### Band gap of GaIn2P3 (Cm) as a function of biaxial strain in the (001) plane

We want the biaxial strain in the (001) plane that brings the band gap of GaIn2P3 (Cm) to 2.354 eV. A deviation of up to 0.005 eV is accepted. The runs use PBE0@PBE, in GPAW. The geometries come from an earlier relaxation with LDA. Only a fixed set of settings is allowed: -1.5, -1, -0.5 and 0 %.

At 0 %, the starting point, the value is 2.284 eV. Starting at an extreme setting gave a value that was too low. Only one direction is now open. The next run uses -1 % and returns 2.352 eV. The target is met, so the search finishes.